Search over strain along a shortest lattice vector under uniaxial stress for a target mean nearest-neighbour distance in WMoTe4 (single layer)

Goal: find the strain along a shortest lattice vector under uniaxial stress at which the mean nearest-neighbour distance of WMoTe4 (single layer) reaches 2.7525 Å, within 0.0006 Å. Calculations with MACE-MPA-0 in MACE are used to answer this. Runs can be done at -2, -1, 0, +1 and +2 % only.

The search starts at 0 %, which gives 2.7484 Å. With the value too low and the fact that stretching a crystal usually moves its atoms apart, +2 % is the next setting to run. It yields 2.7541 Å.

The target should fall at about +1.4 %, going by a straight line through the last two runs. +1 % is the nearest available choice and gives 2.7511 Å. No setting meets the tolerance. +1 % and +2 % are neighbours and bracket 2.7525 Å, yet both miss. The nearer one is +1 %, with 2.7511 Å. Linear interpolation puts the target at roughly +1.5 %.